This search looks for the biaxial strain in the (110) plane that gives AlB3N4 (P-4m2) a mean nearest-neighbour distance of 1.655 Å, within 0.002 Å. All runs use PBE in GPAW 26.7.0. Calculations can be done for -3, -1.5, 0, +1.5 and +3 % and for no other settings.

Starting point: 0 %. Result: 1.632 Å. The value so far is too low. It is known that stretching a crystal usually moves its atoms apart. So the next setting is +1.5 %. It gives 1.643 Å. By a straight line through the last two results, the target lies near +3.1 %. +3 % is the closest setting available. It yields 1.654 Å. The target was 1.655 Å. This result is within the tolerance. No further runs are needed.